Target: a density of 7.391 g/cm³ ± 0.009 g/cm³ for ZrNbCN (P4/mmm), by adjusting the biaxial strain in the (001) plane. Calculations: PET-OMat-S, UPET. The calculations can be run at -0.5, 0, +0.5 and +1 % and at no other settings.

Starting at +0.5 %, the result is 7.261 g/cm³.

The current result is too low, and stretching a crystal usually lowers its density. The search therefore moves to -0.5 % and obtains 7.385 g/cm³.

That is close enough to the target of 7.391 g/cm³, and no further runs are needed.